At which strain along [110] under uniaxial stress does TiO2 (I4_1/amd) reach a transverse strain of -0.585 %, within 0.080 %? I worked this out with PBEsol calculations in Quantum ESPRESSO. Runs are possible at -2, -1, +1 and +2 % and at no setting in between.

Starting at -2 %, the calculation gave 0.878 %. With the current value too high, and given that a crystal that is stretched in one direction usually shrinks across it, the sensible next step was +1 %. It produced -0.427 %.

Right direction, not far enough. Going on to +2 % gave -0.840 %. Neither of the adjacent settings +1 % and +2 % gets within the tolerance, although -0.585 % lies between what they give. The best of them is +1 %, with -0.427 %. By linear interpolation the target would be reached at about +1.4 %, which is not one of the available settings.